## Maximum atomic spin moment of CrN (I4/mmm) as a function of biaxial strain in the (001) plane

Target: a maximum atomic spin moment of 2.189 μB for CrN (I4/mmm), within 0.005 μB. Setting varied: biaxial strain in the (001) plane. Method: PBEsol in VASP. The data set covers -1, -0.5, 0, +0.5 and +1 % and no other settings.

The first run, at 0 %, gives 2.132 μB.

This is below the target, and the direction is not yet known. The next run is at +1 % and gives 2.187 μB.

The target is met within the tolerance. The search ends after two runs.